# Finding the pressure that gives SiO2 (Pa-3) its desired minimum direct gap

At which pressure does the minimum direct gap of SiO2 (Pa-3) reach 4.67 eV, within 0.01 eV? Calculations with PBEsol in the unnamed plane-wave code are used to answer this question. Calculations are available only at the following settings: 0, 1.5, 3 and 6 GPa.

An initial run is made at 0 GPa, and it gives 4.38 eV. Since the first run already used an extreme setting and its result came out too low, there was no choice about the direction of the next step. That step was 3 GPa, with a result of 4.52 eV. A straight line through the previous two results meets the target at approximately 6.2 GPa. Running at the nearest available setting, 6 GPa, gives 4.66 eV. That is close enough to the target of 4.67 eV, so the search stops after three runs.